At which thickness of a film with (111) faces does the density of states near the Fermi level of Pt (fcc) come to 1.987 states/eV per atom, give or take 0.010 states/eV per atom? We answer this with PBE runs in FLEUR. Before these calculations, all structures had been relaxed with PBEsol. The available settings are limited to 6.8, 11.4, 15.9 and 20.5 Å, and the answer must be sought among these.

We started at 20.5 Å and got 1.832 states/eV per atom.

First run was at the edge of the available settings, and the value fell short. That leaves only settings on one side to try. Running 15.9 Å next: 1.860 states/eV per atom.

That moved toward the target but fell short, so a run further on at 6.8 Å gives 2.122 states/eV per atom.

The results at 6.8 Å and 15.9 Å fall on either side of the target, so we picked 11.4 Å in between: 1.981 states/eV per atom.

Close enough to 1.987 states/eV per atom, so we're done.